### Exercise: screening crystals of three elements for a chosen minimum direct gap

In this exercise I search 9 crystals of three elements for a minimum direct gap of 5.72 eV, within 0.10 eV, calculating one candidate at a time with HSE06+D3 in VASP.

Earlier calculations give the volume per atom for each candidate, as listed here.

```
candidate,structure,volume per atom (Å³)
AgCN,P6mm,20.071
PbH3F,Pnma,16.413
GaInS3,Cmc2_1,22.546
V2Pd3S8,P-3m1,23.389
Al2TeSe,P3m1,28.393
Sb2Te2Se,C2/m,30.529
AuCN,R3m,20.743
SeCO,R3m,25.631
Ga2SnI6,R3,42.892
```

In earlier results for crystals of three elements, the volume per atom and the minimum direct gap mostly move in opposite directions: a larger volume per atom usually means a smaller minimum direct gap. I let this guide the search. I begin the search with Ga2SnI6 and obtain 2.67 eV. Too low. The next candidate should have a smaller volume per atom, so I pick Al2TeSe (28.393 Å³), which gives 2.30 eV. With Al2TeSe I am further from the target than before, against the rule of thumb. Volume per atom is not all that matters here, and I keep searching. Since the value is too low, I move to PbH3F, whose volume per atom is smaller at 16.413 Å³. The result is 5.73 eV. It matches the target of 5.72 eV within the tolerance, so this is the crystal I was looking for.